# Screening crystals that contain lithium for a given formation energy

The aim is to find which of 14 crystals that contain lithium has a formation energy of −0.80 eV/atom, within 0.10 eV/atom. The formation energy is calculated for one candidate at a time, with MACE-MPA-0 in MACE 0.3.16.

Earlier calculations provide the volume per atom of the candidates. The following table summarises them.

| candidate | volume per atom (Å³) |
|---|---|
| Na7LiSe4 (P-43m) | 25.860 |
| RbLiTi4O8 (F-43m) | 12.483 |
| LiCuO2 (R-3m) | 8.924 |
| LiLaAg4Ge4 (P4mm) | 21.391 |
| Li2CS3 (P6_3/mcm) | 15.971 |
| LiInSi2O6 (Pmm2) | 10.644 |
| Ca2Li2SbAs (Pmm2) | 23.749 |
| Li4ZrPbO6 (C2) | 10.895 |
| K3Li3Bi2 (P-6m2) | 34.675 |
| LiZnFe2As2 (Pmma) | 14.507 |
| LiSi2 (CdI2 type) | 18.871 |
| NaLiS2 (P-6m2) | 19.845 |
| SrLiIn3P4 (P-43m) | 26.761 |
| Na2Li2TaNb3O12 (R3) | 11.900 |

The choice of candidates rests on earlier results for crystals that contain lithium. In these, the formation energy is mostly higher where the volume per atom is larger. RbLiTi4O8 is calculated first. The result is −2.74 eV/atom. A result that is too low calls for a larger volume per atom. The candidate SrLiIn3P4 has 26.761 Å³. It yields −0.43 eV/atom. A straight line through the last two points indicates a volume per atom of about 24.474 Å³, and Ca2Li2SbAs, whose volume per atom of 23.749 Å³ is the nearest among the rest, returns −0.86 eV/atom. This crystal is therefore the one that was sought.